## Setting the volume per atom of MgGeN2 (P3m1) by biaxial strain in the (0001) plane

Calculations with LDA in CP2K 2026.2 determine at which biaxial strain in the (0001) plane the volume per atom of MgGeN2 (P3m1) reaches 11.26 Å³, to within 0.02 Å³. No setting other than -2.25, -1.5, -0.75 and 0 % can be run.

Starting at 0 %, the value is 11.68 Å³. It is known that stretching a crystal usually gives it more volume. The value so far is too high, so the search continues with -0.75 %, which yields 11.55 Å³. Drawing a straight line through the last two points puts the target near -2.42 %. At -2.25 %, the nearest available setting, the value is 11.27 Å³. This matches the target within the tolerance. The search ends here, after three runs.